We ask which of 9 crystals that contain sulfur has a maximum zone-centre phonon frequency without LO shift of 3205.46 cm⁻¹, within 100.00 cm⁻¹. The maximum zone-centre phonon frequency without LO shift is calculated with r2SCAN+D3(BJ) in the unnamed code, one candidate at a time. Earlier calculations give the volume per atom of each candidate, as listed in the following table.

| candidate | volume per atom (Å³) |
|---|---|
| ZrS3 (P2_1/m) | 20.81 |
| Al4Se3S (P3m1) | 24.12 |
| InS (P6_3/mmc) | 26.49 |
| HfS2 (R-3m) | 22.85 |
| H10C14SNO (P2_1/c) | 9.79 |
| Mo4Se3S5 (P3m1) | 18.81 |
| Na2C2SN2O (Pm) | 16.48 |
| HgH3CSO3 (C2/c) | 12.34 |
| GaS (P6_3/mmc) | 21.56 |

For crystals that contain sulfur, earlier results indicate that the maximum zone-centre phonon frequency without LO shift is mostly lower where the volume per atom is larger. This relation helps in choosing which candidate to try.

1. We begin with Na2C2SN2O, for which the calculation gives 2252.98 cm⁻¹.
2. That falls short of the target, which points to a smaller volume per atom. The next candidate is HgH3CSO3 (12.34 Å³), and it yields 3178.09 cm⁻¹.

The search thus ends with this crystal, which matches the target of 3205.46 cm⁻¹ within the tolerance. In total it took two runs.